Among 14 crystals that contain lithium, we looked for a crystal with a transverse speed of sound of 4.178 km/s, within 0.080 km/s. Each candidate was calculated separately with PET-OMAD-S in UPET. The table below gives the mean atomic mass of every candidate, which was known beforehand.

| candidate | mean atomic mass (u) |
|---|---|
| LiAlGa (P6_3/mmc) | 35 |
| LiGaSnS4 (I-4) | 46 |
| LiAg2Si (Heusler) | 63 |
| LiNbS2 (P6_3/mmc) | 41 |
| Li7SbO6 (R3) | 19 |
| LiZnPTe3Se (P1) | 81 |
| LiAl2Ru (Heusler) | 40 |
| Li2CuGe (F-43m) | 38 |
| Li2GaIr (F-43m) | 69 |
| LiInSn (half-Heusler) | 80 |
| Li9Ge4 (P6_3/mmc) | 27 |
| KLi2Sb (Heusler) | 44 |
| Li2MgZnAs2 (P-4m2) | 42 |
| Na2Li4HgPb (P4/mmm) | 60 |

Previous results for crystals that contain lithium pointed to a lower transverse speed of sound in those with a higher mean atomic mass, and this served as the guide for the search.

1. The calculation for the first candidate, KLi2Sb, gave 2.147 km/s.
2. Since the value was too low, the next candidate had a lower mean atomic mass. This was Li7SbO6, with a mean atomic mass of 19 u, and it gave 4.201 km/s.

With this result close enough to 4.178 km/s, the search among the crystals was complete.